## Search for the strain along [100] under uniaxial stress at which SrPb (Cmcm) reaches a target mean nearest-neighbour distance

This section describes a search for the strain along [100] under uniaxial stress that brings the mean nearest-neighbour distance of SrPb (Cmcm) to 3.2542 Å, with a tolerance of 0.0010 Å. All runs use PBEsol in VASP. No setting other than -1, 0, +1 and +2 % can be used in a run.

A first calculation at −1 % yields 3.2667 Å. Because the first run was placed at the end of the available range and its value was too high, the search is restricted to the settings on one side. The next run uses 0 %, and 3.2618 Å is obtained. From a linear estimate based on the last two results, the target is expected near +1.6 %. The closest setting that can be used is +2 %, where 3.2521 Å is obtained. The target lies between the results at 0 % and +2 %, so the next run is made at +1 %, between these two settings. It gives 3.2569 Å. The search ends without a match. Between +1 % and +2 %, which are neighbours among the available settings, the target of 3.2542 Å is crossed, yet both results fall outside the tolerance. +2 % comes closest, giving 3.2521 Å. Linear interpolation places the target at about +1.6 %.